For HfSe2 (single layer), the biaxial strain in its plane yielding a film height of 3.07 Å to within 0.01 Å is sought. PBEsol calculations with ABINIT are used for this purpose. Calculations were restricted to 0, +1, +2 and +4 %.

The search is started at 0 %, where 3.14 Å is obtained. The value from the first run at an extreme setting was found to be too high, which left settings on one side only. +2 % was taken next and gave 3.07 Å. The target of 3.07 Å is thus met within the tolerance, and no further runs were required.